## Searching among crystals of three elements for a crystal with a chosen band gap

This search looks among 10 crystals of three elements for a band gap of 0.43 eV within 0.10 eV. Each candidate is calculated in turn with r2SCAN+rVV10 in the unnamed plane-wave code.

For all candidates the mean atomic mass is known in advance, as the table shows.

| candidate | structure | mean atomic mass (u) |
|---|---|---|
| CsSnI3 | P4/mbm | 126.5 |
| Hf2N2O | Cc | 80.2 |
| WSeS | P-3m1 | 98.3 |
| LiNbO3 | R-3 | 29.6 |
| Al2GaN3 | Imm2 | 27.6 |
| SrHfO3 | cubic perovskite | 62.8 |
| Cs2TlF3 | P-6m2 | 87.9 |
| BiVO4 | I4_1/amd | 54.0 |
| ZrSnI6 | R-3 | 121.4 |
| GaAl3N4 | P4/mmm | 25.8 |

For crystals of three elements, earlier results indicate that band gap mostly falls where mean atomic mass is higher. The search uses this to pick candidates.

1. For the first candidate, LiNbO3, the band gap comes out at 4.42 eV.
2. Too high. Next is CsSnI3, whose mean atomic mass of 126.5 u is higher, with a result of 0.46 eV.

Here the result is within the tolerance around the target 0.43 eV, so this is the crystal sought.